Which of these 13 crystals with the hcp structure reaches a minimum optical phonon frequency of 137.60 cm⁻¹, within 5.00 cm⁻¹? We find out by running MACE-MPA-0 in MACE 0.3.16 on one candidate after another.

Earlier calculations give us the bulk modulus of every candidate, listed below.

| candidate | bulk modulus (GPa) |
|---|---|
| Hf | 118.8 |
| Ru | 355.2 |
| Mg | 38.3 |
| Na | 7.8 |
| Al | 76.7 |
| Cu | 130.3 |
| Sn | 47.3 |
| Os | 431.8 |
| Ni | 203.7 |
| Fe | 203.0 |
| Co | 201.2 |
| Au | 136.3 |
| Ag | 79.8 |

Earlier results for crystals with the hcp structure show that those with a higher bulk modulus mostly have a higher minimum optical phonon frequency. We use this to guide the choice.

1. First up is Cu, with a minimum optical phonon frequency of 105.08 cm⁻¹.
2. The value is too low. Going to a higher bulk modulus, the next candidate is Ni at 203.7 GPa, giving 135.08 cm⁻¹.

Close enough to 137.60 cm⁻¹. This crystal is the one we were after.